# Selection of a crystal by density from crystals that contain zirconium

Target: a density of 4.12 g/cm³, within 0.30 g/cm³. Candidates: 14 crystals that contain zirconium. Method: PBEsol in VASP 6.6.1, one candidate per run. Known beforehand for all candidates is the mean atomic mass, given here:

```
candidate,structure,mean atomic mass (u)
ZrSiGe2,Pmm2,66.1
ZrHf4NbC2N4,Amm2,81.5
ZrSi,P6_3/mmc,59.7
ZrHfTi2N4,Pmmm,52.7
ZrGe3O8,I-42m,36.4
Ba4Zr2HfTiO12,I4mm,57.5
Ba2ZrTaO6,P4/mmm,64.3
ZrTi2,P-6m2,62.3
ZrSi3O8,R3m,25.3
MgZrInIr,F-43m,105.6
KZr2AlO6,P4/mmm,34.5
BaZrAl8,C2/m,44.4
Sr3ZrSn2O9,P4/mmm,49.0
ZrCu2PbS4,Pm,69.2
```

Earlier results for crystals that contain zirconium show that those with a higher mean atomic mass mostly have a higher density. This guides the choice of candidates.

The first candidate is Sr3ZrSn2O9. Its density comes out as 5.96 g/cm³. The result exceeds the target. Next comes KZr2AlO6, whose mean atomic mass is lower at 34.5 u. Result: 4.28 g/cm³. This crystal is the one sought, and the search stops after two runs.